The question considered is which biaxial strain in the (001) plane brings the band gap of Zn2SeS (P-4m2) to 2.402 eV, with a tolerance of 0.006 eV. It is answered by HSE06@PBE calculations in GPAW 26.7.0. The crystal structures were relaxed beforehand with PBE. Results exist for the settings -1, 0, +1 and +2 % only. Intermediate settings were not computed.

The run at 0 %, the first of the series, gives 2.507 eV. The result lies above the target. To establish the direction, a second calculation is performed at +1 %, which yields 2.491 eV. The previous step approached the target without reaching it. A run further on, at +2 %, yields 2.404 eV. This is within the tolerance, and the search ends here.